We have 10 crystals of space group R-3m to choose from. We want one with a density of 4.07 g/cm³, give or take 0.30 g/cm³. Each candidate is calculated in turn with CHGNet 0.3.0 in the chgnet package.

The mean atomic mass is already known for every candidate. Here it is:

```
candidate,mean atomic mass (u)
FePt3,160.27
ZrTiO4,33.85
MgSiN2,20.10
FePd3,93.78
SrPbTe2,137.50
LiAlO2,16.48
Ga3In2N5,50.88
Mn3Co2O5,36.27
FeNi3,57.98
Sc3InN4,38.21
```

To choose, we use what earlier results show for crystals of space group R-3m. Those with a higher mean atomic mass mostly have a higher density as well. Our first calculation is for FePd3. It gives 10.63 g/cm³. That is too high. So next we pick a crystal with a lower mean atomic mass: MgSiN2, at 20.10 u. It gives 3.90 g/cm³. It meets the target within the tolerance. We have found our crystal.